**Tuning the minimum direct gap of SiO2 (I-42d) by shear strain between [100] and [001]**

At which shear strain between [100] and [001] does the minimum direct gap of SiO2 (I-42d) reach 8.408 eV, within 0.005 eV? This was determined by revPBE0 calculations in VASP. Only the following settings can be computed: 0, +2.25, +4.5 and +6.75 %.

Starting at 0 %, the calculation returns 8.455 eV. With the first run at the outermost setting and its value too high, only settings on the opposite side are left to consider. The next run, at +4.5 %, gives 8.405 eV. This value meets the target within the tolerance, and the search is therefore complete.